### Finding the biaxial strain in the (001) plane for a target mean nearest-neighbour distance in GaIn3P4 (P-43m)

The task is to find the biaxial strain in the (001) plane that gives GaIn3P4 (P-43m) a mean nearest-neighbour distance of 2.420 Å. The result may differ from the target by 0.001 Å. Each run uses PBEsol in VASP. Runs can be carried out at -3, -2, -1 and 0 % and at no other settings.

At 0 %, the first run gives 2.443 Å. At this point the value is too high. The relevant fact is that stretching a crystal usually moves its atoms apart. This points to −1 % as the next setting. The run gives 2.435 Å.

A straight line through the last two runs reaches the target at about −2.9 %. The nearest available setting is −3 %. It gives 2.420 Å. This value is close enough to 2.420 Å. The search ends after three runs.